Question: which of 15 crystals of space group P-3m1 that contain carbon has a product of resistivity and mean free path of 23.759 ×10⁻¹⁶ Ω m², within 0.300 ×10⁻¹⁶ Ω m²? The product of resistivity and mean free path is calculated for one candidate at a time with r2SCAN in the unnamed code.

Candidates and their volume per atom from prior calculations:

```
candidate  volume per atom (Å³)
Zr2VC3                   11.623
Zr2PC                    15.743
HfMo2C3                  10.963
HfNb2CN2                 11.275
Hf2CN                    12.094
HfNbC2                   12.492
TaNbC                    13.968
ZrHf2CN2                 12.057
Ti2VC3                    9.682
Ti2NbC3                  10.524
VMoC2                     9.901
HfWC2                    11.847
Zr2BC                    13.846
Hf2NbCN2                 11.594
Ti3C2                    12.070
```

Guide for the search: in crystals of space group P-3m1 that contain carbon, earlier results pair a larger volume per atom mostly with a larger product of resistivity and mean free path.

First run on Ti2VC3: 12.883 ×10⁻¹⁶ Ω m².

A larger volume per atom should raise the result. Candidate TaNbC (13.968 Å³) gives 23.557 ×10⁻¹⁶ Ω m².

With 23.557 ×10⁻¹⁶ Ω m², TaNbC meets the target. Runs made: two runs.